The task is to find the pressure at which the minimum direct gap of Ga3InO6 (Cm) reaches 1.86 eV, within 0.02 eV. Each run is a PBE calculation in Quantum ESPRESSO. The workflow accepts 0, 2.5, 5 and 7.5 GPa as settings and no others.

A first calculation at 0 GPa gives 1.74 eV.

Only settings on one side of the first run remain, since that run sat at the end of the range and fell below the target. Running 2.5 GPa gives 1.86 eV.

The result matches the target 1.86 eV within the tolerance, so no further runs are needed.